We calculate the mean nearest-neighbour distance of 9 crystals of space group I4/mmm one by one with AM05 in SIESTA 5.4.2 until one lands within 0.01 Å of 3.29 Å. The mean atomic mass is known beforehand for each candidate:

| candidate | mean atomic mass (u) |
|---|---|
| In | 114.82 |
| SrCu2S2 | 55.77 |
| Ba3Pb2O7 | 78.20 |
| AlCd2 | 83.93 |
| BaCu2S2 | 65.71 |
| LiAg3 | 82.64 |
| CaCu2S2 | 46.26 |
| CaPd2Ge2 | 79.64 |
| FeNi2 | 57.74 |

Among crystals of space group I4/mmm, those with a higher mean atomic mass mostly have a larger mean nearest-neighbour distance, according to earlier results. We use this to choose the next candidate.

1. Starting with SrCu2S2, we obtain 2.53 Å.
2. The value undershoots, so we select In, whose mean atomic mass of 114.82 u is higher. This gives 3.29 Å.

That result matches the target within the tolerance, and this crystal is the one the search looks for.